**Finding the right thickness of a film with (010) faces for a chosen electron affinity in MgVO3 (Cmcm)**

We look for the thickness of a film with (010) faces that gives MgVO3 (Cmcm) an electron affinity of 3.664 eV, within 0.010 eV. Each run is a PBEsol calculation in the unnamed code. Runs were possible at a fixed set of settings only. These were 5.1, 10.1, 15.2 and 20.3 Å.

The search begins at 20.3 Å, with a result of 3.816 eV. A value that is too high at an end of the range leaves just one direction to go. So the search moves to 10.1 Å. This run gives 3.667 eV. That is within the tolerance, and the search ends.